One of 9 films that contain antimony is to be identified whose surface energy comes to 0.52 J/m², within 0.04 J/m². The candidates are calculated in turn with PBE in VASP.

Values of the mean nearest-neighbour distance are available for every candidate from prior calculations. They are given in the table.

| candidate | crystal structure | film | mean nearest-neighbour distance (Å) |
|---|---|---|---|
| AlGaInSb3(11-20) | P3m1 | 9.0 Å | 2.7130 |
| TiCoSb(110) | half-Heusler | 6.2 Å | 2.4634 |
| GaIn2Sb3(100) | I-4m2 | 9.2 Å | 2.7799 |
| Al3SbAs2(010) | Imm2 | 12.5 Å | 2.5088 |
| Ba3Cd2Sb4(010) | C2/m | 7.4 Å | 3.0313 |
| Ru2Sb2TeS(001) | P2_1 | 6.0 Å | 2.4294 |
| Ba2Sb(100) | I4/mmm | 10.6 Å | 3.5230 |
| Sb4Te5Se(010) | C2/m | 6.3 Å | 2.8408 |
| YSb(001) | rock salt | 12.4 Å | 3.0600 |

Earlier results for films that contain antimony show that those with a larger mean nearest-neighbour distance mostly have a lower surface energy. This guides the choice of the next candidate.

The first calculation, for Ru2Sb2TeS(001), yields a surface energy of 1.37 J/m².

The result exceeds the target. The next candidate is therefore Ba3Cd2Sb4(010), whose mean nearest-neighbour distance is larger at 3.0313 Å. Its result is 0.52 J/m².

The crystal sought has thereby been found, after two runs in total.